### Screening crystals of four elements by band gap

Which of 14 crystals of four elements has a band gap of 0.352 eV, within 0.060 eV? To find out, I calculated the band gap of the candidates one at a time with PBEsol+D3 in SIESTA.

Each candidate's mean atomic mass, known in advance, is given below:

```
candidate    structure  mean atomic mass (u)
GaIn3Se3S         P3m1                 85.39
AlIn4SbP4           Cm                 73.19
Cd2HgSe2S        I-4m2                102.57
GaIn3Sb2As2      P-4m2                100.94
AlIn4AsP4           Cm                 68.51
SiGeSn2O8          P-1                 38.84
MgCdGe2P4          I-4                 50.73
Na3LuCdSe4       P-43m                 74.69
Al4Te2SeS         P3m1                 59.27
CsKNa2Se2        P-4m2                 62.66
Na2Ag2TeSe        P4mm                 78.05
KLaSn2O6        P4/mmm                 51.14
Ga4SbAsP2          R3m                 67.19
Al6Sb2As3P        Pmm2                 55.10
```

For crystals of four elements, earlier results indicate that the band gap is mostly smaller where the mean atomic mass is higher. The choice of candidates followed this.

The first candidate was Na3LuCdSe4, for which the band gap came out as 1.027 eV.

The result being too high, the next candidate was GaIn3Sb2As2, which has a higher mean atomic mass (100.94 u). It gave 0.000 eV.

The last two results, taken on a straight line, point to a mean atomic mass of about 91.94 u. With 85.39 u, GaIn3Se3S comes nearest of the remaining candidates, and its result was 0.330 eV.

The search can stop here, as this crystal matches the target value, 0.352 eV.